For TiPtSi (Pnma), the mean nearest-neighbour distance is to be brought to 2.502 Å, within 0.003 Å, by varying the biaxial strain in the (100) plane. Calculations with PBE in VASP supply the values. Runs can be performed at -2.4, -1.2, 0, +1.2 and +2.4 % and at no other settings.

Starting at 0 %, the calculation returns 2.483 Å. The current result is too low, and stretching a crystal usually moves its atoms apart. This points to +1.2 % as the next setting. The run there gives 2.500 Å. The search ends here, after two runs. The result is within the tolerance.